The question here is which of 11 crystals that contain lanthanum has a maximum zone-centre phonon frequency without LO shift of 531 cm⁻¹, within 20 cm⁻¹. The maximum zone-centre phonon frequency without LO shift is calculated one candidate at a time with PBEsol in SIESTA 5.4.2. Earlier calculations give the mean nearest-neighbour distance for every candidate, as shown in the following table.

```
candidate,structure,mean nearest-neighbour distance (Å)
La2Hg,I4/mmm,3.2701
Li3La,P4/mmm,3.1551
Ca2LaTaO6,C2/m,2.0994
LaAlPbO4,I4mm,2.1001
LiLaPbP2,Pmmm,2.6950
LaIn3,Cu3Au type,3.3320
Li3La,Cu3Au type,3.3361
LaLuO3,P3m1,2.2727
LaGe3,Cu3Au type,3.1083
LaGa3Pd2,P6/mmm,2.7293
LaAl2Ni,Cmmm,2.6275
```

For crystals that contain lanthanum, previous calculations suggest that a larger mean nearest-neighbour distance usually goes together with a smaller value of the maximum zone-centre phonon frequency without LO shift. The search made use of this trend. The first candidate is Li3La (P4/mmm), and its maximum zone-centre phonon frequency without LO shift comes out as 309 cm⁻¹. Since the result is below the target, a crystal with a smaller mean nearest-neighbour distance is chosen next. This is LaAl2Ni, whose mean nearest-neighbour distance is 2.6275 Å, and it gives 357 cm⁻¹. The value is too low. The next choice is therefore LaLuO3, which has a smaller mean nearest-neighbour distance of 2.2727 Å, and its result is 520 cm⁻¹. This result is close enough to the target of 531 cm⁻¹, so the search ends with this crystal after three runs.